Which of 12 crystals that contain copper has a maximum atomic spin moment of 6.8 μB, within 0.2 μB? Candidates are calculated one at a time with PBE+U in VASP.

The table below lists the volume per atom of each candidate, taken from earlier calculations.

```
candidate    structure  volume per atom (Å³)
Cs3MnCu2F9      P4/mmm                 15.94
MnCu6O4       P4_2/nmc                 12.64
CrCu2P2O8          P-1                 12.27
V4Cu2O11          C2/m                 11.55
EuCu8Si4          I4/m                 15.46
V3CuO7             R-3                 11.71
Mn3CrCu4O8        R-3m                 12.04
NiCuF3            R-3c                 11.68
Rb2CoCuF6         C2/m                 15.24
CrCuC2O6           R-3                  9.94
Na4MnCu3F12      Im-3m                 13.27
KGd2Cu3S5         Cmcm                 20.97
```

Earlier results for crystals that contain copper show that those with a larger volume per atom mostly have a larger maximum atomic spin moment. This was used to guide the choice. For the first candidate, Cs3MnCu2F9, the result is 4.6 μB. The result is too low, so a crystal with a larger volume per atom is chosen next: KGd2Cu3S5, with 20.97 Å³. It gives 6.9 μB. Since the result agrees with 6.8 μB, this crystal is the one that was looked for.